**A wanted effective electron mass sought among crystals of three elements**

An effective electron mass of 0.412 mₑ, to within 0.030 mₑ, is the aim of a search among 9 crystals of three elements. Candidates are calculated one at a time with HSE06 in the unnamed code. The crystal structures had been relaxed beforehand with r2SCAN. Earlier calculations give the following values of the band gap for the candidates.

```
candidate  structure  band gap (eV)
Zn3HgS4         P3m1          1.884
Hf3TiO8         Cmmm          3.235
Hf3SnO8         Cmmm          3.726
Li2PbF6         P321          5.494
B4AsP3           R3m          1.768
Sc2GeTe4       I-4m2          0.776
Li2SiF6         P321         11.025
MgCdO2        P4/nmm          2.158
In4AsP3          R3m          0.998
```

Earlier results for crystals of three elements show that a larger band gap mostly goes with a larger effective electron mass. This is used to guide the choice. As the first candidate, Hf3TiO8 is calculated, and its effective electron mass comes out as 1.476 mₑ. Too high a value is obtained, so the search moves to a smaller band gap. For Sc2GeTe4, with 0.776 eV, the result is 0.395 mₑ. This crystal matches the target of 0.412 mₑ, and the search is stopped.